**Adjusting pressure to obtain a given lattice parameter a for ZnPb2Te3 (I4/mmm)**

The question taken up next concerns ZnPb2Te3 (I4/mmm): which pressure gives it a lattice parameter a of 4.5090 Å, to within 0.0040 Å? It is settled by calculations with PET-MAD-S 1.6 in UPET. Calculations are available at 0, 0.5, 1 and 2 GPa and at no other settings.

The first run, at 2 GPa, gives 4.4586 Å.
So far the result is too low. It is known that pressure usually shortens the lattice parameters, and this points the search toward 0.5 GPa. The value there is 4.5189 Å.
At 1 GPa, between 0.5 GPa and 2 GPa, whose results enclose the target, the calculation gives 4.4973 Å.
No available setting meets the target of 4.5090 Å within the tolerance. It lies between the results for 0.5 GPa and 1 GPa, which are neighbours, and the nearer one is 0.5 GPa, giving 4.5189 Å. Joining the two results by a straight line gives about 0.73 GPa.